HfTiSi2 (P2_1/m): adjusting share of Si replaced by Al to reach a set lattice parameter a

Runs with PBE in VASP 6.6.1 search for the share of Si replaced by Al that brings the lattice parameter a of HfTiSi2 (P2_1/m) to 5.22 Å, within 0.01 Å. Runs are possible only at 0, 6.25, 12.5 and 25 %.

The first run, at 6.25 %, gives 5.16 Å. Too low so far. With a single point the direction is unknown, so 0 % is tried next, giving 5.14 Å.

By a linear estimate, the target lies near 25.0 %. The next run uses the nearest setting, 25 %, and returns 5.23 Å. That is within the tolerance of the target, so the search ends.